Finding the biaxial strain in the (0001) plane that gives Te (P3_221) the wanted volume per atom

I need the biaxial strain in the (0001) plane at which Te (P3_221) has a volume per atom of 35.2 Å³, with a tolerance of 0.1 Å³. To find it I ran PET-MAD-S 1.6+D3(BJ) calculations in UPET 0.3.1 at several settings. Runs are available only at -1.6, -0.8, 0, +0.8 and +1.6 %.

A first calculation at −1.6 % yields 34.3 Å³.

Status: the value is too low. From physics, stretching a crystal usually gives it more volume. I therefore ran −0.8 % next, which returned 34.6 Å³.

From the last two runs, a linear estimate points to about +0.80 %, so I chose +0.8 % as the nearest available setting. It gives 35.2 Å³.

The result is within tolerance of the target, so no further runs are needed. Total: three runs.